Goal: an entropy at 298 K of 31.42 J/(K·mol of atoms) (within 0.20 J/(K·mol of atoms)) for PbF2 (fluorite), reached by changing the pressure. Calculations were done with PBEsol in Quantum ESPRESSO. Runs were only possible at 5, 10, 15 and 20 GPa.

At 20 GPa, the first calculation gave 30.68 J/(K·mol of atoms). After the first run at the end of the range gave too low a value, the only settings left were on one side of it. We ran 15 GPa next. The result was 31.40 J/(K·mol of atoms). The value was within the tolerance, so we stopped after two runs.